**Shear modulus of crystals that contain indium: search for a target value**

Which of 11 crystals that contain indium has a shear modulus of 63 GPa, within 2 GPa? Candidates were calculated one at a time with MACE-MPA-0 in MACE 0.3.16.

Values of the formation energy from earlier calculations are given below for all candidates.

| candidate | formation energy (eV/atom) |
|---|---|
| Nb6AlIn (Pm-3) | -0.106 |
| AlInS3 (R3c) | -0.736 |
| AlIn2N3 (Cmc2_1) | -0.427 |
| In2CuSn3 (P6_3/mmc) | 0.046 |
| Y2InCu3O6 (C2/m) | -2.061 |
| Sc3In2N5 (R-3m) | -1.045 |
| In4AuPt (R-3m) | -0.377 |
| AlInCu2Se4 (P-3m1) | -0.356 |
| AlIn3Se4 (Pm-3m) | -0.409 |
| Ti3InO6 (R3) | -2.681 |
| GaIn3SbAs2P (Pm) | -0.217 |

The candidates were ordered using earlier results for crystals that contain indium: in those, a higher formation energy mostly meant a lower shear modulus. First, In2CuSn3 was calculated: 11 GPa. Too low, so the search moved to a lower formation energy, choosing Sc3In2N5 at -1.045 eV/atom. It gave 106 GPa. A straight line through the last two results put the target at a formation energy of about -0.551 eV/atom. Of the candidates left, AlIn2N3 came nearest, at -0.427 eV/atom, and gave 64 GPa. This crystal met the target within the tolerance, so the search ended here.